The aim here is to find the pressure at which HgF (I4/mmm) has a volume per atom of 18.069 Å³, within 0.040 Å³. The volume per atom was calculated with rev-vdW-DF2 in VASP 6.6.1. Only the settings 0, 0.5, 1 and 1.5 GPa are accessible in these calculations.

We started at 0 GPa, which gives 18.791 Å³. Our value is too high. We know that pressure lowers the volume per atom, so the next setting to try is 0.5 GPa, and it yields 18.518 Å³.

Fitting a straight line to the last two points gives an estimate of about 1.32 GPa. The next run is at the nearest available setting, 1.5 GPa, and gives 18.075 Å³. That result lies within the tolerance, so the search stops after three runs.